**Selection among crystals that contain silicon by density of states near the Fermi level**

Calculations with r2SCAN+D3(BJ) in VASP are used to find, among 9 crystals that contain silicon, one with a density of states near the Fermi level of 0.195 states/eV per atom within 0.010 states/eV per atom. Each calculation treats a single candidate. Before these calculations, the structures were relaxed with PBE.

The candidates are listed below with their mean atomic mass, which is known beforehand.

| candidate | structure | mean atomic mass (u) |
|---|---|---|
| SrAg2Si2 | I4/mmm | 71.9 |
| SiC | rock salt | 20.0 |
| BaIn4Si3 | P4/mmm | 85.1 |
| Si2GeC | R3m | 35.2 |
| BaAl4Si3 | P4/mmm | 41.2 |
| SiC | Pmma | 20.0 |
| ZnSiSbP | Pmm2 | 61.5 |
| Si2GeC | Cm | 35.2 |
| BaMg4Si3 | P4/mmm | 39.9 |

The selection relies on a trend found earlier for crystals that contain silicon: a higher mean atomic mass mostly accompanies a higher density of states near the Fermi level.

Starting with BaAl4Si3, one obtains 0.353 states/eV per atom.

The result exceeds the target. The next candidate is therefore SiC (rock salt), whose mean atomic mass is lower at 20.0 u. Its result is 0.118 states/eV per atom.

The value lies below the target. Choosing a higher mean atomic mass, the next candidate is Si2GeC (R3m) at 35.2 u, giving 0.188 states/eV per atom.

The crystal thus meets the target of 0.195 states/eV per atom, and no further candidate is examined.